Using MACE-MPA-0 in MACE 0.3.16, we look for the biaxial strain in the (100) plane that brings the in-plane stress of BaSi6N8 (Imm2) to -3.511 GPa, allowing a tolerance of 0.300 GPa. No settings other than -1, -0.5, +0.5 and +1 % were considered in the runs.

Starting at -0.5 %, the result is -1.638 GPa.

The current value is too high, and the physics offers a clear guide here: more stretching needs more tensile stress. Following this, the search turns to -1 %, where the value is -3.309 GPa. This meets the target of -3.511 GPa within the tolerance, which concludes the search after two runs.